The task is to find which of 15 crystals of space group C2 has a band gap of 1.796 eV, give or take 0.200 eV. Each candidate is calculated in turn with HSE06@PBE, using GPAW 26.7.0. These calculations start from structures that had already been relaxed, using PBE rather than the method applied here.

To guide the choice, the table below gives the mean atomic mass of each candidate, which is known in advance.

| candidate | mean atomic mass (u) |
|---|---|
| Al3GaIn2Sb6 | 92.6 |
| ZrSi2O6 | 27.0 |
| Pb6Te3Se2S | 151.3 |
| GaInAsP | 72.6 |
| HgCdSe2 | 117.7 |
| Al3In2As5 | 68.5 |
| Mg2Cd2P2BrCl | 56.3 |
| RbK3Pd6Te8 | 103.4 |
| GePb2O6 | 64.8 |
| Si4GeC3O16 | 19.9 |
| Si3Pb2C5 | 55.9 |
| Ga2Ag2SeS3 | 66.3 |
| KNaGeAs2 | 56.9 |
| Mg2WMoO8 | 38.0 |
| Mg3Zn2CdHg2Te8 | 108.6 |

The choice of candidates is guided by what earlier results show for crystals of space group C2: a higher mean atomic mass usually comes with a smaller band gap.

The calculation for Si3Pb2C5, the first candidate, gives 2.468 eV. To bring the value down toward the target, we take Ga2Ag2SeS3, with a higher mean atomic mass of 66.3 u. Its result is 1.805 eV. This result is within the tolerance, and so this crystal is the answer to the search.